Volume per atom across crystals that contain hafnium

The question is which of 11 crystals that contain hafnium has a volume per atom of 16.672 Å³, within 0.200 Å³. I calculated the volume per atom for one candidate at a time, with PET-MAD-S 1.6 in UPET 0.3.1.

The candidates and their known mean atomic mass:

```
candidate                  mean atomic mass (u)
CaHfO3 (cubic perovskite)                    53
KHf2BiO6 (Fm-3m)                             70
Hf6C5 (C2/m)                                103
ZrHfCu (I4mm)                               111
Hf2Ni2Sn (P4/mbm)                           119
Hf2SiC (Pmmn)                                99
Hf2SiGeO8 (Cmm2)                             49
Zr2HfCN2 (Immm)                              67
HfNbAl6 (C2/m)                               54
Hf2TiNbN4 (Imma)                             69
HfSi2SnO8 (I-4m2)                            40
```

Among crystals that contain hafnium, a higher mean atomic mass mostly goes with a larger volume per atom. That is what earlier results show. It guided my choice here. Hf6C5 came first. Its volume per atom is 13.603 Å³. That is too low. So the next candidate has a higher mean atomic mass: Hf2Ni2Sn, at 119 u. It gives 16.640 Å³. This is the one. The search among the crystals stops here.